Screening crystals that contain caesium for a target Debye temperature

Goal: among 9 crystals that contain caesium, find one with a Debye temperature of 444.02 K within 9.00 K. Each candidate is calculated in turn with PET-OMat-S using UPET.

Listed below is the volume per atom for each candidate, taken from earlier calculations.

```
candidate,structure,volume per atom (Å³)
Cs2NaYF6,Fm-3m,19.408
Cs5Sr2Bi3,I4/mmm,53.067
CsBe4P3,P4/mmm,17.194
CsLiAu2S2,C2/m,32.621
Cs3KAg2As2,Pm,37.063
Cs2Ag2IBr5,Fmm2,36.637
Cs4Sb3As3,Cm,46.788
CsCaF3,cubic perovskite,19.239
Cs2SnPbCl6,P4/mmm,36.784
```

Among crystals that contain caesium, earlier results show that a larger volume per atom mostly goes with a lower Debye temperature, and the choice follows this.

The first candidate is Cs4Sb3As3, and its Debye temperature comes out as 103.94 K. Too low. Turning to a smaller volume per atom, the next candidate is CsBe4P3 (17.194 Å³), which gives 442.66 K. The search ends here, after two runs: this crystal meets the target, 444.02 K.